Screening crystals of space group P4/mmm by elastic constant C13

Target: an elastic constant C13 of 47.91 GPa, tolerance 6.00 GPa, among 14 crystals of space group P4/mmm. The calculations use PET-MAD-S 1.6 in UPET and treat one candidate at a time.

Earlier calculations supply the formation energies listed here for all candidates.

```
candidate  formation energy (eV/atom)
CsNaF2                        −2.6434
CsKClF                        −2.4205
Ti3Ru2W                       −0.5625
AlSnS2F                       −1.4768
TiNbAl5W                      −0.2501
Tl2IBr                        −0.9769
GaInN2                         0.0505
NbRu2Mo                       −0.0389
Ag2ClF                        −0.8661
K2CuBiF6                      −2.3936
CsSnICl2                      −1.4897
YGaN2                         −0.8608
LuIn2Si                       −0.2979
NbW3                          −0.0344
```

For crystals of space group P4/mmm, earlier results link a higher formation energy to a higher elastic constant C13 in most cases. The search uses this to pick candidates.

The first calculation treats YGaN2 and yields 96.36 GPa. The result exceeds the target. We move to a lower formation energy and pick CsSnICl2 (−1.4897 eV/atom), which gives 4.70 GPa. A straight line through the last two results puts the target at a formation energy of about −1.1932 eV/atom. Of the remaining candidates, Tl2IBr comes closest (−0.9769 eV/atom) and gives 10.12 GPa. That is too low, so the next candidate has a higher formation energy: Ag2ClF, at −0.8661 eV/atom. It gives 44.13 GPa. The value falls within the tolerance, which makes this the crystal the search looks for.